**Locating a specified density among crystals of three elements**

The search covers 10 crystals of three elements and stops at one whose density is 6.5 g/cm³, within 0.2 g/cm³. Calculations use PBE in the unnamed code, one candidate per run. The table below gives the known mean atomic mass for every candidate.

| candidate | structure | mean atomic mass (u) |
|---|---|---|
| Ge3SnC4 | R-3m | 48 |
| MgTiO3 | R-3 | 24 |
| Pr2Ni2I | P6_3/mmc | 105 |
| BaTiO3 | cubic perovskite | 47 |
| Ge3TeS2 | P-3m1 | 68 |
| NaAgO | R3m | 49 |
| HfTa2C3 | Immm | 96 |
| Hg5TeSe4 | I-4m2 | 145 |
| Ti2MnFe | P4/mmm | 52 |
| VWN2 | P4/mmm | 66 |

Among crystals of three elements, a higher mean atomic mass mostly goes with a higher density, according to earlier results. This guides the choice of candidates.

The search starts with NaAgO, which gives 5.1 g/cm³. Too low. The next candidate, VWN2, has a higher mean atomic mass of 66 u and gives 11.3 g/cm³. Linear estimate from the last two results: a mean atomic mass of about 53 u. Nearest candidate left: Ti2MnFe, with 52 u, giving 6.5 g/cm³. The value meets the target 6.5 g/cm³ within the tolerance, so this crystal is the result of the search.